**Search over pressure for a target mean nearest-neighbour distance of Cd3Te2S (Cm)**

Calculations with Stillinger-Weber in LAMMPS are used to find the pressure at which the mean nearest-neighbour distance of Cd3Te2S (Cm) comes to 2.6341 Å, within 0.0020 Å. The runs are limited to 0, 0.5, 1 and 2 GPa, and no other settings can be calculated.

A first run was made at 2 GPa, giving 2.6093 Å.

The value obtained so far is too low. Since pressure usually brings the atoms closer together, the next run is made with 1 GPa, which gives 2.6257 Å.

The linear estimate based on the last two runs is about 0.49 GPa. Since 0.5 GPa is the nearest available setting, it was chosen, giving 2.6342 Å.

The result lies within the tolerance of the target, and no further runs are made. In total, three runs were required.

All completed runs are given in the following table, listed in the order in which they were made.

```
pressure (GPa)  mean nearest-neighbour distance (Å)
2                                            2.6093
1                                            2.6257
0.5                                          2.6342
```